### Which pressure gives B2SbAs (P-4m2) the wanted isotopically pure lattice thermal conductivity at 300 K

The isotopically pure lattice thermal conductivity at 300 K of B2SbAs (P-4m2) depends on the pressure. Which pressure gives 398.6 W/(m K), within 4.0 W/(m K)? PET-OMat-S calculations in UPET 0.3.1 are used to find out. Runs are available only at 0, 4, 8 and 12 GPa.

Starting at 4 GPa gives 357.7 W/(m K). This is below the target. To find the direction, a second run is made at 0 GPa. It gives 322.8 W/(m K). A straight line through the two latest runs meets the target at about 8.7 GPa. At 8 GPa, the nearest setting, the run gives 381.3 W/(m K). By a straight line through the last two results, the target lies near 10.4 GPa. So the next run is at 12 GPa. It gives 397.0 W/(m K). This meets the target of 398.6 W/(m K). No further runs.